I wanted to find out which of 13 crystals of three elements had a band gap of 2.979 eV, within 0.200 eV. The candidates were calculated one at a time with SCAN in VASP 6.6.1. For the geometry, structures that had previously been relaxed with r2SCAN were used. The table below gives the mean atomic mass of every candidate, which was known before the search.

| candidate | mean atomic mass (u) |
|---|---|
| Hf3GeO8 (Cmmm) | 61 |
| MgCu4Sn (F-43m) | 66 |
| Nb6AlGa (Pm-3) | 82 |
| CrSbO4 (Cmcm) | 40 |
| ScInN2 (P4/nmm) | 47 |
| TlMo6Se8 (R-3) | 94 |
| TaCo6Mo (P-6m2) | 79 |
| MnFeBi (P-62m) | 107 |
| SiAs2O7 (P6_3/m) | 29 |
| LuNi2Ge2 (I4/mmm) | 88 |
| LiAsF6 (R-3) | 24 |
| CsReO4 (I4_1/amd) | 64 |
| SiGe5N8 (Pm) | 36 |

The choice was guided by earlier results for crystals of three elements, in which a higher mean atomic mass was mostly found together with a smaller band gap.

The first candidate was ScInN2, with a calculated band gap of 0.883 eV. The value was too low. The next candidate therefore had a lower mean atomic mass: LiAsF6, with 24 u, which gave 6.412 eV. Because the result was too high, the search turned to a higher mean atomic mass. CrSbO4, with a mean atomic mass of 40 u, gave 1.074 eV. A straight line through the last two results put the target at a mean atomic mass of about 34 u. Of the remaining candidates, SiGe5N8 came closest, with 36 u, and it gave 3.006 eV. This matched the target of 2.979 eV, and the search was stopped.